For BiSbTe3 (P2_1/m), we need the biaxial strain in the (001) plane at which its mean nearest-neighbour distance comes to 3.006 Å within 0.001 Å. We find it with LDA runs in VASP 6.6.1. Runs can only be done at -1, -0.5, 0, +0.5 and +1 %.

At +1 %, the first result is 3.019 Å. It is known that stretching a crystal usually moves its atoms apart. As the current value is too high, the search moves to 0 % and obtains 3.011 Å.

Next, a linear estimate: about −0.63 %. The nearest available setting is −0.5 %, and it gives 3.006 Å. The target of 3.006 Å is thus met within the tolerance after three runs.